This section seeks the biaxial strain in the (11-20) plane for which ZrRuP (P-62m) attains a density of 8.25 g/cm³, allowing a deviation of 0.01 g/cm³. The density is calculated with PET-OMAD-S using UPET. Runs were possible at -1, -0.5, 0, +0.5 and +1 % only, and the discussion below is confined to these settings.

At +1 %, the initial calculation yields a value of 8.20 g/cm³.

At +0.5 %, the calculation gives 8.25 g/cm³. This setting was selected because the preceding value was too low and because stretching a crystal usually lowers its density.

With this result, the target of 8.25 g/cm³ is met within the tolerance, and the search concludes after two runs.